## Picking out one of the oxygen vacancies by its defect formation energy

Let's find which of 10 oxygen vacancies reaches a defect formation energy of 5.368 eV, within 0.100 eV. The defect formation energy of each candidate comes from PBEsol in VASP 6.6.1, one at a time. Each candidate's maximum shift of a host atom is already known from earlier calculations, and the table shows them.

```json
[
  {"candidate": "MgZnCd2O4", "crystal structure": "Pm", "defect": "O vacancy (next to 3 Cd and 1 Mg), cell of 31 atoms", "max. shift of a host atom (Å)": 0.303},
  {"candidate": "Mg2ZnO3", "crystal structure": "C2/m", "defect": "O vacancy (next to 3 Mg and 3 Zn), −1% biaxial strain in the (11-20) plane, cell of 23 atoms", "max. shift of a host atom (Å)": 0.177},
  {"candidate": "MgZnCdO3", "crystal structure": "Cmc2_1", "defect": "O vacancy (next to 1 Cd, 1 Mg and 2 Zn), cell of 23 atoms", "max. shift of a host atom (Å)": 0.729},
  {"candidate": "ScTaO4", "crystal structure": "Cmmm", "defect": "O vacancy (next to 1 Sc and 2 Ta), −1.6% biaxial strain in the (001) plane, cell of 23 atoms", "max. shift of a host atom (Å)": 0.219},
  {"candidate": "HfSiO4", "crystal structure": "I4_1/amd", "defect": "O vacancy, cell of 35 atoms", "max. shift of a host atom (Å)": 0.245},
  {"candidate": "Si3SnO8", "crystal structure": "C2", "defect": "O vacancy (site 3 of 4), cell of 23 atoms", "max. shift of a host atom (Å)": 0.458},
  {"candidate": "IrMoO5", "crystal structure": "Amm2", "defect": "O vacancy (next to 1 Ir and 2 Mo), cell of 27 atoms", "max. shift of a host atom (Å)": 0.280},
  {"candidate": "CdO", "crystal structure": "wurtzite", "defect": "O vacancy, cell of 35 atoms", "max. shift of a host atom (Å)": 0.314},
  {"candidate": "AlGaIn2O6", "crystal structure": "Cm", "defect": "O vacancy (site 4 of 6), cell of 29 atoms", "max. shift of a host atom (Å)": 0.303},
  {"candidate": "Mg2SiO4", "crystal structure": "Pbam", "defect": "O vacancy (3-fold site), cell of 27 atoms", "max. shift of a host atom (Å)": 0.068}
]
```

Earlier results for oxygen vacancies show that those with a larger maximum shift of a host atom mostly have a lower defect formation energy. That gives us a way to choose the next candidate. So we try the O vacancy in MgZnCd2O4 first, and the defect formation energy is 2.816 eV. Since that's too low, we look for a smaller maximum shift of a host atom. For the O vacancy in Mg2SiO4 the maximum shift of a host atom is 0.068 Å, and the result is 6.575 eV. Using a straight line through the two latest results, we'd want a maximum shift of a host atom of about 0.143 Å. Among those left, the O vacancy in Mg2ZnO3 is nearest at 0.177 Å, and its result is 5.312 eV. That meets the target of 5.368 eV within the tolerance, so this crystal is the answer. The search took three runs.